## Finding a crystal with a chosen density among crystals of space group P2/m that contain sulfur

We search 11 crystals of space group P2/m that contain sulfur for a density of 5.394 g/cm³, within 0.100 g/cm³, calculating one candidate at a time with SevenNet-l3i5 in SevenNet 0.13.0.

The mean atomic mass is known for each crystal, and we list it below:

```
candidate,mean atomic mass (u)
CsLuSeS,105
Y4S3O3,50
InAgSO,68
ReMoC2S2,62
ZrPdTe2S2,86
FeRuS4,48
NiCuSe2S2,57
Sc4S3O3,32
ZnReS4,63
AlCdS2Cl,48
Sn6Se5S,95
```

We lean on a trend from earlier results. In crystals of space group P2/m that contain sulfur, the ones with a higher mean atomic mass mostly show a higher density, and that tells us where to look. Our first calculation, for AlCdS2Cl, gives a density of 3.334 g/cm³. That is too low, so we pick a crystal with a higher mean atomic mass: ZrPdTe2S2, at 86 u, which gives 5.702 g/cm³. That is too high, so we pick a crystal with a lower mean atomic mass: ZnReS4, at 63 u, which gives 6.169 g/cm³. For ZnReS4, the value drifts away from the target, which tells us mean atomic mass is not the only thing that counts. We carry on with the search. Since we're above the target, we try Y4S3O3, with its lower mean atomic mass of 50 u. It gives 4.468 g/cm³. If we draw a straight line through the last two points, the target sits near a mean atomic mass of 57 u. The closest remaining candidate is NiCuSe2S2, at 57 u, and it gives 5.452 g/cm³. So this is the crystal we are looking for, and we stop after five runs.